**Density of HfWN2 (P-6) as a function of biaxial strain in the (0001) plane**

This section finds the biaxial strain in the (0001) plane giving HfWN2 (P-6) a density of 14.052 g/cm³, within 0.020 g/cm³, using PBE calculations in VASP. The data set contains runs at -2.25, -1.5, -0.75 and 0 % and at no other settings.

The first run, at 0 %, gives 13.893 g/cm³. The current value is too low. Since stretching a crystal usually lowers its density, the next setting is -0.75 %, which gives 14.050 g/cm³. The result matches 14.052 g/cm³ within the tolerance. The search ends after two runs.